Density of states near the Fermi level of Si3GeC6 (Cm) as a function of biaxial strain in the (010) plane

At which biaxial strain in the (010) plane does the density of states near the Fermi level of Si3GeC6 (Cm) reach 0.071 states/eV per atom, within 0.004 states/eV per atom? Calculations with r2SCAN in VASP 6.6.1 answer this. Runs are possible only at -2.4, -1.2, 0, +1.2 and +2.4 %.

At 0 %, the first run yields 0.083 states/eV per atom. This lies above the target. A second run at +1.2 % should show which way to go. It yields 0.121 states/eV per atom. The result moved away from the target. Reversing the direction, we run at -1.2 % and get 0.062 states/eV per atom. Between -1.2 % and 0 % the result passes the target of 0.071 states/eV per atom. Still, neither setting comes within the tolerance. We report -1.2 %, with 0.062 states/eV per atom, as the closest. The target would be reached at about -0.7 % on a straight line between them.